Searching films that contain oxygen for a target electron affinity

The target is an electron affinity of 5.0 eV, within 0.1 eV. There are 11 films that contain oxygen to choose from. Candidates are calculated one by one, using HSEsol in VASP 6.6.1. These calculations used fixed structures. They had been relaxed earlier with r2SCAN. The table below shows the band gap for each candidate. These values come from earlier calculations.

| candidate | crystal structure | film | band gap (eV) |
|---|---|---|---|
| ZrTiO4(010) | P2_1/m | 7.7 Å | 5.4 |
| Li2TiO3(010) | C2/c | 8.6 Å | 3.7 |
| MgZn2CdO4(010) | Amm2 | 8.0 Å | 0.6 |
| Hf2N2O(100) | C2/m | 17.7 Å | 3.0 |
| GeO2(0001) | P3_221 | 5.7 Å | 3.8 |
| Sc2HfGeO7(010) | Cm | 8.8 Å | 5.6 |
| PbO2(110) | rutile | 10.6 Å | 0.6 |
| TiO2(001) | Pnma | 18.1 Å | 4.1 |
| HfTiO4(100) | I-4m2 | 7.8 Å | 4.6 |
| BiVO4(110) | I4_1/amd | 7.7 Å | 3.3 |
| Cu2O(111) | Pn-3m | 12.1 Å | 1.8 |

Among films that contain oxygen, a larger band gap mostly goes with a smaller electron affinity. Earlier results show this. We use it to pick the next candidate. First comes TiO2(001). Its result is 3.6 eV. Too low. The next candidate needs a smaller band gap. That is Hf2N2O(100), at 3.0 eV. Its result is 2.6 eV. Against the rule of thumb, Hf2N2O(100) moved the result away from the target. The band gap is not the only factor. The search continues. With the result too low, MgZn2CdO4(010) is chosen next for its smaller band gap of 0.6 eV. It gives 5.0 eV. This is the crystal we were looking for.